A search over the share of Te replaced by Se for a target lattice parameter a of CdTe (wurtzite)

We seek the share of Te replaced by Se at which CdTe (wurtzite) has a lattice parameter a of 4.2714 Å. A deviation of 0.0200 Å is accepted. The lattice parameter a is calculated with bond-order, using LAMMPS. Only the settings 0, 25, 50, 75 and 100 % can be computed. Values between them are not available.

The search starts at 75 %, which gives 4.3484 Å. So far the value is too high. To learn which way to go, we calculate at 25 % as well. This gives 4.5048 Å. The last two runs define a straight line. It meets the target at roughly 100 %. The closest setting available is 100 %, with a result of 4.2710 Å. The target of 4.2714 Å is thus met. The search required three runs.